Among 9 crystals of space group Cmcm, we seek one whose mean nearest-neighbour distance equals 2.54 Å within 0.02 Å. The mean nearest-neighbour distance is computed with SevenNet-0 in SevenNet, for a single candidate per run. Before the search, the mean atomic mass of each candidate is available. The values are these:

```
candidate  mean atomic mass (u)
Hf3Pd2Si3                   104
MgGeO3                       29
CaIrO3                       56
Hf3Co2Si3                    92
NbB                          52
MgSiO3                       20
Hf3Pt2Si3                   126
Ag2S                         83
MgSnO3                       38
```

Previous results for crystals of space group Cmcm suggest a rule we can use here: a higher mean atomic mass mostly comes with a larger mean nearest-neighbour distance. We pick candidates accordingly.

Run 1: MgSiO3, which gives 1.86 Å. Since we are below the target, we move to a higher mean atomic mass. Hf3Pd2Si3, at 104 u, gives 2.53 Å. Hence this crystal is the one we set out to find, and the search ends.